## Screening films that contain iodine for a given band gap

The aim of this search is a band gap of 1.93 eV within 0.20 eV among 15 films that contain iodine. The band gap of each candidate was calculated individually with PBEsol in GPAW 26.7.0. From earlier calculations, I have the following values of mean nearest-neighbour distance for the candidates.

| candidate | crystal structure | film | mean nearest-neighbour distance (Å) |
|---|---|---|---|
| Cs2RbI3(110) | I4/mmm | 11.3 Å | 3.6898 |
| Tl3IBr2(11-20) | P-6m2 | 6.8 Å | 3.1214 |
| InI(010) | Cmcm | 6.2 Å | 3.1811 |
| KI(001) | rock salt | 17.5 Å | 3.4797 |
| Mg2AsI(11-20) | R3m | 11.0 Å | 2.5872 |
| BaI2(001) | Pnma | 21.1 Å | 3.4479 |
| NaI(110) | rock salt | 4.5 Å | 3.0162 |
| CsBaI3(010) | Pnma | 7.9 Å | 3.4194 |
| BaSrPI(11-20) | R3m | 4.6 Å | 2.9687 |
| Rb2Na3I5(110) | – | 11 Å, Rb at the surface | 3.2012 |
| In2IBr(010) | Amm2 | 11.6 Å | 3.0197 |
| LiI(110) | rock salt | 10.5 Å | 2.8424 |
| SrZrPI(11-20) | R3m | 6.1 Å | 2.7448 |
| Cs2GeI6(111) | Fm-3m | 6.5 Å | 3.0182 |
| Cs3I2Br(110) | P4/mmm | 12.5 Å | 3.7302 |

I picked the next candidate using a trend seen in earlier results for films that contain iodine, where those with a larger mean nearest-neighbour distance mostly also have a larger band gap. The band gap of Cs3I2Br(110), the first candidate, is 3.64 eV. Since the result exceeds the target, the next candidate has a smaller mean nearest-neighbour distance. I took CsBaI3(010) (3.4194 Å) and obtained 3.47 eV. The value is above the target. Moving to a smaller mean nearest-neighbour distance, I calculated In2IBr(010), whose mean nearest-neighbour distance is 3.0197 Å, and found 1.24 eV. From a linear estimate based on the last two results, the target corresponds to a mean nearest-neighbour distance near 3.1434 Å. The closest remaining candidate is Tl3IBr2(11-20), with 3.1214 Å. Its result is 2.08 eV. That is within the tolerance of the target, and I stopped the search at this crystal.